Target: a Young's modulus of 270 GPa within 20 GPa, among 11 crystals of space group P-3m1 that contain nitrogen. Each candidate is calculated in turn with PBEsol in Quantum ESPRESSO. Earlier calculations give the following values of formation energy for the candidates:

| candidate | formation energy (eV/atom) |
|---|---|
| Li6I3N | -0.969 |
| Li6NCl3 | -1.312 |
| Sc2Ga3InN6 | -0.736 |
| Hf2TaC2N | -1.279 |
| Li2ZrN2 | -1.263 |
| YSc2N3 | -1.983 |
| Zr2HfCN2 | -1.662 |
| Hf2CN4 | -1.252 |
| RuMoN2 | -0.071 |
| CaBe2N2 | -1.158 |
| Hf2TiN3 | -1.935 |

For crystals of space group P-3m1 that contain nitrogen, earlier results link a higher formation energy mostly to a lower Young's modulus. The search uses this to choose candidates. Starting with Zr2HfCN2 gives 429 GPa. Too high, hence a higher formation energy. CaBe2N2, at -1.158 eV/atom, gives 339 GPa. A straight line through the last two results puts the target at a formation energy of about -0.772 eV/atom. Of those left, Sc2Ga3InN6 comes nearest (-0.736 eV/atom) and gives 277 GPa. The value falls inside the tolerance, so the search stops with this crystal.